We seek the biaxial strain in the (0001) plane at which Cr4AlGaC2 (P-6m2) attains a strain normal to the plane of 0.3 %, within 0.1 %, using PBE calculations in GPAW. Calculations are, however, available only at -1, -0.5, +0.5 and +1 %, so the answer must be drawn from these settings alone.

Starting at +1 %, one obtains -0.7 %. Because a crystal that is stretched in a plane usually gets thinner across it, a value that is too low indicates which side of the range to explore. The next run, at +0.5 %, yields -0.3 %. On a linear estimate, the target should be met at approximately -0.25 %. The closest setting on offer is -0.5 %, and there the result is 0.3 %. This falls within the tolerance, and the search concludes after three runs.